At which pressure does the c-axis Drude plasma energy of Ru (hcp) reach 9.98 eV, within 0.02 eV? This is answered by calculations with PBEsol in VASP 6.6.1. Within this protocol, a run can be made at each of 0, 4, 8, 12 and 16 GPa, and at no setting outside this list.

The first run, at 0 GPa, gives 9.60 eV. The starting setting was the most extreme one available, and the value it produced was too low. It follows that the answer must lie among the settings on one side only. The next step therefore takes 4 GPa, with the result 9.69 eV. Assuming a straight-line dependence through the last two runs, the target would be met at about 16.9 GPa. At 16 GPa, the nearest available setting, the result is 9.97 eV. The deviation from the target is now within the tolerance. The search therefore ends after three runs.